PdPt3Si4 (Pm): setting the density with the biaxial strain in the (010) plane

At what biaxial strain in the (010) plane does the density of PdPt3Si4 (Pm) come to 11.236 g/cm³, within 0.007 g/cm³? Calculations with PET-OMAD-S in UPET 0.3.1 answer this. The available settings are limited to 0, +0.75, +1.5 and +2.25 %.

At 0 %, the first calculation yields 11.285 g/cm³.

Our current value is too high, and stretching a crystal usually lowers its density. The search therefore moves to +0.75 %, which gives 11.232 g/cm³.

The result falls within the tolerance, so the search is finished after two runs.